Screening crystals with the cubic Laves structure for a target electron mean free path at 300 K

Which of 11 crystals with the cubic Laves structure has an electron mean free path at 300 K of 7.4 nm? A deviation of up to 0.7 nm is accepted. The electron mean free path at 300 K is computed with r2SCAN in the unnamed code, for one crystal after another.

The table below gives the known Drude plasma energy of each candidate. The values are taken from earlier calculations.

```
candidate,Drude plasma energy (eV)
TaNb2,4.3
Cu2Ag,7.0
SrPt2,4.5
ZrMo2,5.1
SrAl2,5.3
TaBe2,3.5
LaPt2,3.1
LiPt2,5.7
Cu2Pt,6.5
NaAu2,5.8
NaAg2,6.1
```

The choice of candidates is guided by earlier results for crystals with the cubic Laves structure. In these, the electron mean free path at 300 K is mostly longer when the Drude plasma energy is higher. The search starts with TaNb2. The result is 4.9 nm. The target is higher than this result. The next choice is SrPt2, whose Drude plasma energy is higher, at 4.5 eV. It gives 5.8 nm. Since the value is too low, the next crystal needs a higher Drude plasma energy. ZrMo2 has a Drude plasma energy of 5.1 eV. Its calculated value is 9.8 nm. The search is complete, and it did not find the wanted crystal. Its Drude plasma energy should fall between 4.5 eV and 5.1 eV, given the results and the rule used to choose candidates. No remaining candidate falls there. The closest result, 5.8 nm, belongs to SrPt2. This took three runs in all.